# Finding the share of O replaced by S that gives Ca3SiO (Imma) a chosen lattice parameter a

For Ca3SiO (Imma), the question is which share of O replaced by S brings the lattice parameter a to 6.91 Å within 0.01 Å. Calculations with PET-OMat-S in UPET were used to find out. The calculations were limited to the settings 0, 8.33, 12.5 and 25 %. Any answer therefore refers to one of these values rather than to a point in between.

I started at 0 %, which gives 6.68 Å.
The first run used the setting at one end of the available range, and the value it gave was too low. This meant that only the settings on one side of it were left to try, so the next run used 12.5 %, which gave 6.76 Å.
Moving in the same direction but further, to 25 %, gives 6.91 Å.
This lies close enough to the target of 6.91 Å, and the search was therefore stopped after three runs.

A summary of each run, in the sequence in which they were made, is given in the table below.

| share replaced (%) | a (Å) |
|---|---|
| 0 | 6.68 |
| 12.5 | 6.76 |
| 25 | 6.91 |